Controlling the lattice parameter b of WMoO4 (Cm) by pressure

The question is at which pressure the lattice parameter b of WMoO4 (Cm) reaches 2.8189 Å, within 0.0006 Å. Calculations with rev-vdW-DF2 in CP2K 2026.2 answer it. Calculations are available only at 0, 1, 2, 3 and 4 GPa, so the answer must be chosen from these settings.

In the first run, at 0 GPa, the value obtained is 2.8202 Å. It is known that pressure usually shortens the lattice parameters. The present value is too high, so the search moves to 1 GPa and obtains 2.8172 Å. No available setting meets the target. The results for 0 GPa and 1 GPa, which are neighbouring settings, bracket 2.8189 Å, but neither lies within the tolerance. The closer is 0 GPa, with 2.8202 Å, and a straight line between the two results reaches 2.8189 Å at about 0.4 GPa.